This search looks for the pressure that gives HfSi2O6 (C222) a density of 3.67 g/cm³, within 0.02 g/cm³. All runs use SevenNet-0 in SevenNet. Calculations can be done for 0, 4, 8 and 12 GPa and for no other settings.

At 0 GPa, the first calculation gives 3.52 g/cm³.

Pressure raises the density. The value so far is too low. So 4 GPa is tried next. It gives 3.66 g/cm³.

This lies within the tolerance. The search ends.